The aim is to set the strain along [001] under uniaxial stress so that HfNb2MoC4 (C2/m) reaches a volume per atom of 11.17 Å³, to within 0.01 Å³. Calculations with PET-MAD-S 1.6 in UPET are used for this. Runs are only possible at -1.5, -0.75, 0, +0.75 and +1.5 %.

A first calculation at 0 % gives 11.24 Å³. So far the value is too high. Since stretching a crystal usually gives it more volume, the search moves to -1.5 %. The result is 11.17 Å³. That is close enough to 11.17 Å³. The search stops after two runs.